This search goes through 12 crystals that contain germanium to find one whose minimum direct gap is 1.707 eV, within 0.100 eV. Candidates are run one at a time with r2SCAN+D3(BJ) in the unnamed code.

Each candidate's mean atomic mass is known in advance. The values are:

| candidate | mean atomic mass (u) |
|---|---|
| MgGeP2 (I-42d) | 39.72 |
| Ca2SiGeN4 (I-4) | 29.61 |
| GeSnS4 (I4_1/a) | 53.26 |
| Sr2SiGeN4 (I-4) | 41.50 |
| In2GeTe (I-42d) | 107.47 |
| ZnGe2H6 (P2_1/c) | 24.08 |
| LiGeBO4 (I-4) | 22.05 |
| GeO2 (P6_222) | 34.88 |
| SiGeSnN4 (P2_1/m) | 39.35 |
| ZnGeP2 (I-42d) | 49.99 |
| GeO2 (P3_121) | 34.88 |
| InGeTe3 (R-3) | 114.05 |

Among crystals that contain germanium, a higher mean atomic mass has mostly gone with a smaller minimum direct gap in earlier results, and the search uses this to choose the next candidate.

1. Our first calculation, for In2GeTe, gives a minimum direct gap of 0.251 eV.
2. Since the value is too low, we pick GeSnS4, whose mean atomic mass is lower at 53.26 u. The calculation gives 1.648 eV.

This is the crystal the search was looking for.